**Target band gap within crystals that contain niobium**

Task: among 15 crystals that contain niobium, find one with a band gap of 4.495 eV to within 0.100 eV. Candidates are calculated one after another with HSE06@PBE in GPAW. Before these calculations, all structures had been relaxed with PBE. Known mean atomic mass values for the candidates:

\begin{tabular}{lr}
\hline
candidate & mean atomic mass (u) \\
\hline
Li6TaNbO16 (C2) & 23.8 \\
Na2TaNbS6 (R3) & 51.2 \\
Cs4NbInBr12 (R-3m) & 94.3 \\
TaNbO5 (Pmc2\_1) & 50.6 \\
HfNb2GeO8 (Cm) & 47.1 \\
LiNbO3 (R3c) & 29.6 \\
NbPO5 (P4/nmm) & 29.1 \\
Li2Nb2PbO7 (I4/mmm) & 43.2 \\
Y3NbO7 (Cmcm) & 42.9 \\
Y2TaNbO8 (C2) & 48.3 \\
Li2TaNbO6 (Cm) & 38.4 \\
KNaTaNbO6 (Pmm2) & 43.2 \\
TaNbAs2O10 (Pmc2\_1) & 41.7 \\
TaNbSe5 (Pmn2\_1) & 95.5 \\
SrLi2Nb2O7 (I4/mmm) & 33.3 \\
\hline
\end{tabular}

For crystals that contain niobium, past results show mean atomic mass and band gap mostly moving in opposite directions: a higher mean atomic mass, a smaller band gap. That steers the search. Run 1 is SrLi2Nb2O7, and the band gap comes out as 3.493 eV. Too low, so we chose Li6TaNbO16, with a lower mean atomic mass of 23.8 u. It gives 4.564 eV. That settles it: this is the crystal we were looking for.